Among crystals of three elements, a crystal with the right effective electron mass

One of 8 crystals of three elements is wanted with an effective electron mass of 0.094 mₑ, within 0.010 mₑ. Candidates are calculated one at a time with PBEsol, using Quantum ESPRESSO. Each candidate's band gap has been calculated before, and those values are collected below.

```
candidate  structure  band gap (eV)
Li5SbO         F-43m          0.818
TlBiBr4         Cmmm          1.093
Y2Ga3N5       I4/mmm          0.400
HfSi3O8         C222          4.776
GaIn2N3         Immm          0.319
KScTe2          R-3m          0.633
CdP2O6         P-31m          4.086
YAlN2       I4_1/amd          1.052
```

Among crystals of three elements, the band gap and the effective electron mass tend to rise together in earlier results, so a larger band gap points to a larger effective electron mass. This helps decide where to look. The calculation begins with HfSi3O8 and returns 0.455 mₑ. Since the value is above the target, the search moves to a crystal with a smaller band gap, namely Li5SbO (0.818 eV), which gives 0.131 mₑ. A linear estimate places the target at a band gap of around 0.366 eV, so the next candidate is Y2Ga3N5, whose band gap is 0.400 eV. It gives 0.224 mₑ. Y2Ga3N5 breaks the rule of thumb by moving away from the target, so more than the band gap must be at work. The search continues nonetheless. Being too high, the result points towards a smaller band gap, so GaIn2N3 is tried next. Its band gap is 0.319 eV, and it yields 0.087 mₑ. The result sits close enough to the target to settle the matter, and the search ends with this crystal after four runs.